Adjusting pressure to reach a chosen lattice parameter a in Si4Ge5Pb2C (P3m1)

Which pressure brings the lattice parameter a of Si4Ge5Pb2C (P3m1) to 3.4497 Å, within 0.0060 Å? Calculations with rVV10, done in the unnamed code, settle this. Runs are possible only at 0, 1.5, 3, 4.5 and 6 GPa.

The search starts at 0 GPa. The result is 3.5247 Å. Result so far: too high. From physics, pressure usually shortens the lattice parameters. The search therefore continues with 3 GPa, which gives 3.4534 Å. The run at 3 GPa gives 3.4534 Å. This meets the target of 3.4497 Å. Total: two runs.